The target is a formation energy of −0.3673 eV/atom, with a tolerance of 0.0400 eV/atom. We compute candidates from 12 crystals that contain gallium one after the other, using PET-MAD-S 1.6+D3(BJ) in UPET. We take the mean nearest-neighbour distance of each candidate from earlier calculations and collect it in the table below.

```
candidate	mean nearest-neighbour distance (Å)
Ga3InS4 (P3m1)	2.3810
Y4AlGa3N8 (Pm)	2.0056
GaInAsN (P3m1)	2.1900
GaIn2As3 (Imm2)	2.5073
Ga3InP4 (P-43m)	2.3831
Ga3In3Sb2As2P2 (Pmn2_1)	2.4956
AgGaS2 (I-42d)	2.3434
YAlGaN3 (Cm)	1.9592
GaInTeSe (P3m1)	2.6329
Sc4GaN5 (C2/m)	2.1900
ZrHfGa2P4F2 (Imm2)	2.2679
GaSbTeSe2 (R3m)	2.7633
```

The choice follows a trend seen in earlier results for crystals that contain gallium. Those with a larger mean nearest-neighbour distance mostly also have a higher formation energy.

We begin with Y4AlGa3N8 and find −1.2136 eV/atom.

This is too low, so we take a crystal with a larger mean nearest-neighbour distance next: Ga3InP4, whose mean nearest-neighbour distance is 2.3831 Å. It gives −0.4562 eV/atom.

Since the result is too low, we go to a larger mean nearest-neighbour distance: GaIn2As3, at 2.5073 Å, gives −0.3814 eV/atom.

The value meets the target of −0.3673 eV/atom within the tolerance, so this crystal is the one we want.